To see at which biaxial strain in the (001) plane MnPt3O8 (C2/m) attains a maximum atomic spin moment of 2.67 μB, within 0.01 μB, we run a sequence of calculations with PBE in VASP 6.6.1. The calculations are limited to a fixed set of settings, namely -1.5, -0.75, 0, +0.75 and +1.5 %, and no values in between are available.

We begin at 0 % and obtain 2.69 μB.

The result lies above the target, and one run alone does not tell us the direction. At -0.75 % we get 2.67 μB.

That meets the tolerance, and we can stop after two runs.